To pin down the biaxial strain in the (001) plane at which GeSn3O8 (I-42m) had a mean nearest-neighbour distance of 1.863 Å, within 0.003 Å, a series of rigid-ion Morse runs was made in LAMMPS. Only a fixed set of settings was available for the simulations: -2.4, -1.2, 0, +1.2 and +2.4 %.

The initial run was made at -1.2 % and gave 1.879 Å.

With the current value too high, the search drew on a basic fact: stretching a crystal usually moves its atoms apart. Following it, the next run was made at -2.4 % and gave 1.865 Å. That was close enough to 1.863 Å, and the search ended after two runs.